At what biaxial strain in the (110) plane does the Young's modulus of Li2S (antifluorite) reach 84 GPa, to within 1 GPa? This question is addressed here by calculations with PBEsol in Quantum ESPRESSO. The set of settings at which calculations were possible is limited to -1.5, 0, +1.5 and +3 %.

Calculated at 0 %, the value is 80 GPa. The result falls short of the target, but one run alone does not show which way to move. A second run at +3 % gives 72 GPa.

A straight line through the preceding two runs meets the target at approximately -1.5 %. Since -1.5 % is the nearest setting available, the calculation is made there, giving 84 GPa. With this result inside the tolerance, the search is complete after three runs.